# Finding a crystal with a target band gap among crystals of space group R32

Which of 12 crystals of space group R32 has a band gap of 1.214 eV, within 0.200 eV? We calculate the band gap for one candidate at a time, with revTPSS in VASP. The structures used here come from an earlier relaxation with PBEsol, a different method.

We already have the mean atomic mass for all of them, as listed below.

```
candidate   mean atomic mass (u)
CsLiBi2O6                   65.4
LaCo3B4O12                  27.5
Lu2YScO6                    58.0
LaRu2BiO6                   64.6
Lu2YAlO6                    56.2
KLiBi2O6                    56.0
SrZrAl2O6                   32.9
Al3GaO6                     24.7
SrTi2B2O7                   26.4
SrLaFe2O6                   43.4
LaFe2PbO6                   55.4
KBe2BO3F2                   17.1
```

In earlier results for crystals of space group R32, the band gap mostly falls as the mean atomic mass rises, so a higher mean atomic mass points to a smaller band gap. This guides our choice.

First comes LaRu2BiO6: 0.000 eV.

This lies below the target. A crystal with a lower mean atomic mass comes next, namely KLiBi2O6 (56.0 u), and the result is 0.300 eV.

From the last two results, a linear estimate gives a mean atomic mass of about 29.8 u. We take LaCo3B4O12, the nearest remaining crystal at 27.5 u, and get 1.145 eV.

That is close enough to the target of 1.214 eV, so this crystal is the answer.